We ask at which share of Hf replaced by Zr the band gap of HfO2 (P2_1/c) reaches 5.60 eV, within 0.02 eV, and answer this with calculations using HSE06 in VASP 6.6.1. The structures we use had previously been relaxed with a different method, PBE. Runs are available at 0, 25, 50, 75 and 100 % and at no other settings.

A first run at 100 % returns 5.21 eV.

The initial run, at the extreme setting, undershoots. Since nothing lies further out, the search continues inward with 50 %, which returns 5.38 eV.

Still short of the target after a step in the right direction, the search proceeds to 25 % and finds 5.45 eV.

The last step goes the right way but not far enough, so the next run moves further, to 0 %, and gives 5.61 eV.

This meets the target of 5.60 eV within the tolerance, so no further runs are needed.

Between the runs, an interpolation places the exact value of 5.60 eV at about 1.6 %.